### TaVSb2O10 (Amm2): solving for the biaxial strain in the (010) plane that yields a given mean nearest-neighbour distance

This search looks for the biaxial strain in the (010) plane that brings the mean nearest-neighbour distance of TaVSb2O10 (Amm2) to 1.8442 Å within 0.0006 Å, using VASP 6.6.1 with PBEsol. You can choose from 0, +0.75, +1.5 and +2.25 %. Other settings cannot be run.

Running at +2.25 % first, we obtain 1.8531 Å. The result so far is too high. Since stretching a crystal usually moves its atoms apart, the next run moves to +1.5 %, which gives 1.8487 Å.

Going by a straight line through the two latest results, the target should be at roughly +0.73 %. So we take +0.75 %, the nearest available, and obtain 1.8443 Å. This meets the target within the tolerance. The search took three runs in total.

All runs are summarised in the following table, kept in the order in which they ran.

```
strain (%)	mean nearest-neighbour distance (Å)
2.25	1.8531
1.5	1.8487
0.75	1.8443
```